## On the strain along [110] under uniaxial stress required for a prescribed maximum zone-centre phonon frequency without LO shift of Mg2SiO4 (spinel)

This section determines the strain along [110] under uniaxial stress at which the maximum zone-centre phonon frequency without LO shift of Mg2SiO4 (spinel) equals 828.1 cm⁻¹ to within 0.9 cm⁻¹, using PBEsol calculations in VASP. Only the settings -2.4, -1.6, -0.8 and 0 % are accessible to the calculations.

The first run, at 0 %, gives 810.1 cm⁻¹. The search began at an extreme of the available settings. The value obtained there was too low, which leaves only settings on one side. Of these, -1.6 % is taken next and gives 821.3 cm⁻¹.

Linear estimation from the last two results places the target near -2.57 %. The closest setting available is -2.4 %, where the value is 828.7 cm⁻¹. The target, 828.1 cm⁻¹, is thus reached within the tolerance after three runs.